In this part I wanted to find out at which biaxial strain in the (001) plane the strain normal to the plane of NbO2 (I4_1/amd) reaches 0.47 %, within 0.10 %. To answer this I ran calculations with PBE in CP2K. Only -3, -1.5, +1.5 and +3 % could be used as settings in my runs.

My first run, at +3 %, gave -0.98 %. Because a crystal that is stretched in a plane usually gets thinner across it, and my value was too low, I tried +1.5 % next and obtained -0.50 %. The straight line through the two most recent points meets the target at about -1.5 %, so I chose -1.5 % as the nearest possible setting. This gave 0.53 %. That is close enough to the target of 0.47 %, and the search ended after three runs.